# Screening crystals of space group P-42m by band gap

The task: find one of 9 crystals of space group P-42m whose band gap is 1.2 eV, within 0.1 eV. We calculate candidates one by one with r2SCANh in VASP 6.6.1. PBEsol provides the relaxed structures. The calculations here start from them.

For all candidates the mean atomic mass is known in advance. Here it is:

| candidate | mean atomic mass (u) |
|---|---|
| MgCdCu4Sn2S8 | 55.30 |
| ScGaB2N4 | 24.04 |
| AlGa2BN4 | 29.16 |
| ZnCdCu4Sn2S8 | 57.87 |
| ZrHf2TiO8 | 52.01 |
| Li2VCuS4 | 32.08 |
| ScAl2InN4 | 33.72 |
| ScAl2GaN4 | 28.08 |
| CaCdCu4Sn2S8 | 56.29 |

Among crystals of space group P-42m, a higher mean atomic mass mostly goes with a smaller band gap, as earlier results show. This guides our next pick.

The first candidate is ScGaB2N4. Its band gap comes out as 3.5 eV. Too high. ZrHf2TiO8 has a higher mean atomic mass, 52.01 u. Its result is 4.8 eV. ZrHf2TiO8 breaks the rule of thumb. Its result moves away from the target. The mean atomic mass alone does not decide. We continue. We need a lower value, so we move to a higher mean atomic mass. ZnCdCu4Sn2S8 has 57.87 u and gives 1.0 eV. A straight line through the two latest results points to a mean atomic mass near 57.56 u. The remaining candidate closest to this is CaCdCu4Sn2S8 (56.29 u). The calculation yields 1.2 eV. This crystal fits the target of 1.2 eV. We end the search here.